The task is to find, among 15 crystals that contain lead, a crystal with a band gap of 2.267 eV within 0.090 eV. We use PBE in FLEUR and treat the candidates one by one. A relaxation with PBEsol precedes these calculations and fixes the crystal structures.

Before any calculation, we have the mean atomic mass of every candidate, as follows.

```
candidate,structure,mean atomic mass (u)
HgPb2SeS2,P3m1,126.3
ZrTiPb2O6,Amm2,64.9
Ba2SnPbO6,I4/m,69.7
HfAl2PbO6,P4/mmm,53.6
Ca3La3Pb2,R-3m,118.9
SnPb,Pmma,163.0
PbS,rock salt,119.6
PbSb2O6,P-31m,60.7
Nb6InPb,Pm-3,109.9
RuPbO3,cubic perovskite,71.3
Zn4PbS5,R3m,62.9
CaPb,P4/mmm,123.6
SiPbC2,R3m,64.8
La3PbC,Pm-3m,127.2
Cu6SnPb,Pmm2,88.4
```

The choice of the next candidate follows a trend seen in earlier results for crystals that contain lead: a higher mean atomic mass mostly comes with a smaller band gap.

The search starts with SiPbC2. Its band gap is 0.626 eV.

Too low a value calls for a lower mean atomic mass. With 60.7 u, PbSb2O6 fits, and its calculation yields 2.012 eV.

The value lies below the target. We therefore choose HfAl2PbO6, with a lower mean atomic mass of 53.6 u, and obtain 2.277 eV.

This crystal matches the target 2.267 eV and ends the search after three runs.